The task is set for HfO2 (I4_1/amd). At which thickness of a film with (001) faces does its minimum direct gap come to 3.835 eV, within 0.010 eV? Calculations with PBE in VASP 6.6.1 are used to answer this. The runs are limited to 5.3, 7.9, 10.6 and 13.2 Å.

At 13.2 Å, a first value of 3.679 eV is obtained.

Too low a value was returned by the first run. That run had been made at an extreme setting. For this reason the remaining candidates all lie on one side, and 7.9 Å is taken next. The result is 3.838 eV.

This is within the tolerance, and the search ends.